Searching crystals with the spinel structure for a target elastic constant C44

Which of 8 crystals with the spinel structure has an elastic constant C44 of 37 GPa, to within 2 GPa? We calculate the elastic constant C44 one candidate at a time with PBEsol in the unnamed plane-wave code. The table below lists the mean nearest-neighbour distance of each candidate, taken from earlier calculations.

```
candidate	mean nearest-neighbour distance (Å)
In2NiS4	2.3251
Cr2CdTe4	2.7213
Cr2CdS4	2.3999
Ni2CuO4	1.9202
Ga2CuO4	1.9724
Cr2CdSe4	2.5269
Co2NiTe4	2.4473
Cr2CdO4	2.0143
```

Earlier results for crystals with the spinel structure show that those with a larger mean nearest-neighbour distance mostly have a lower elastic constant C44. This guides the choice of candidates. The first candidate is Cr2CdS4, and its elastic constant C44 comes out as 42 GPa. We need a lower value, so we choose Co2NiTe4 with its larger mean nearest-neighbour distance of 2.4473 Å. It gives 38 GPa. This crystal meets the target of 37 GPa, so the search stops after two runs.